# Searching over the biaxial strain in the (001) plane for a target density in GaCuSeS (Pmm2)

The task is to find the biaxial strain in the (001) plane at which GaCuSeS (Pmm2) has a density of 4.743 g/cm³, allowing a deviation of 0.008 g/cm³. To do so, we perform calculations with PBE in GPAW. In the present case, a calculation can be run at -2, -1, 0, +1 and +2 % only.

At 0 %, the calculated value is 4.818 g/cm³. The current value is too high. From physics we expect the following: stretching a crystal usually lowers its density. Following this, we continue with +1 % and obtain 4.778 g/cm³. Assuming a straight line through the two most recent points, we expect the target at about +1.9 %. The run at +2 %, the nearest available setting, gives 4.740 g/cm³. The result meets the target of 4.743 g/cm³ within the tolerance, and no further runs are needed.

To close this part, the runs are shown once more in a single table, in the order in which they were done.

| strain (%) | density (g/cm³) |
|---|---|
| 0 | 4.818 |
| 1 | 4.778 |
| 2 | 4.740 |